A crystal with a band gap of 4.0 eV, to within 0.1 eV, is to be found among 13 crystals of three elements. Each candidate is calculated in turn with PBEsol0 in VASP. The structures used here were obtained beforehand by relaxation with PBEsol.

The mean atomic mass of each candidate is already known and is listed below.

| candidate | structure | mean atomic mass (u) |
|---|---|---|
| Zr3Sn3N8 | R-3m | 53.0 |
| Pb2TeSe | P3m1 | 155.2 |
| GaInO3 | R32 | 46.5 |
| Al2GaAs3 | P3m1 | 58.1 |
| PbTiO3 | R3m | 60.6 |
| NaMgAs | P4/nmm | 40.7 |
| Ta3NbSe10 | Cm | 101.8 |
| Hf3Sn3N8 | R-3m | 71.7 |
| ScAl3O6 | R3 | 22.2 |
| Ga2SbP | P-4m2 | 73.0 |
| TiGeO4 | Cmmm | 30.7 |
| ScInO3 | P6_3/mmc | 41.6 |
| Na2Pd3Se4 | Fddd | 75.7 |

For crystals of three elements, earlier results indicate that the band gap mostly falls as the mean atomic mass rises. Candidates were therefore chosen on this basis. ScInO3 is calculated first. A band gap of 4.6 eV is obtained. Since the value is too high, a candidate with a higher mean atomic mass is chosen. Zr3Sn3N8 (53.0 u) gives 1.8 eV. A straight line through the last two results puts the target at a mean atomic mass of about 44.0 u. Of the remaining candidates, GaInO3 comes closest (46.5 u), and it gives 3.9 eV. The target 4.0 eV is thereby met, so this crystal was taken as the one looked for.